### Locating the share of Pb replaced by Sn that yields a desired density for CaPb3 (Cu3Au type)

Using VASP with revTPSS, we search for the share of Pb replaced by Sn that brings the density of CaPb3 (Cu3Au type) to 7.465 g/cm³ within 0.200 g/cm³. Runs can be carried out only at 0, 33.3, 66.7 and 100 %, with no intermediate settings.

At 33.3 %, the initial calculation yields 8.441 g/cm³. The value is too high. To learn which way to move, a second run at 66.7 % is made, giving 7.433 g/cm³. This value falls inside the tolerance, which concludes the search.